The goal is a volume per atom of 28.922 Å³, within 0.600 Å³. The candidates are 11 crystals that contain lutetium. We compute them one by one using PET-OMat-S in UPET 0.3.1.

For each candidate, the mean atomic mass is already known. Here it is:

```
candidate         mean atomic mass (u)
Lu2WMoO8 (Immm)                  63.14
LuCo2GeSn (I4mm)                 96.84
LuPb2 (I4/mmm)                  196.46
LaLuH6 (R-3m)                    39.99
LuAu (CsCl type)                185.97
LuRu3B2 (P6/mmm)                 83.30
Lu2Ni3Si5 (Ibam)                 66.64
CsLuTeSe (Pmm2)                 128.61
LuFeBi2O6 (R3)                   74.48
LuSbAs (C2)                     123.88
Lu8Te (P-62m)                   169.71
```

Earlier results give us a hint for crystals that contain lutetium. Those with a higher mean atomic mass mostly have a larger volume per atom as well. We let this guide the choice. The search begins with LuCo2GeSn. Its volume per atom is 17.309 Å³. Below target. We go to Lu8Te, with its higher mean atomic mass of 169.71 u, and get 28.840 Å³. That result falls inside the tolerance. The search ends here with this crystal, after two runs.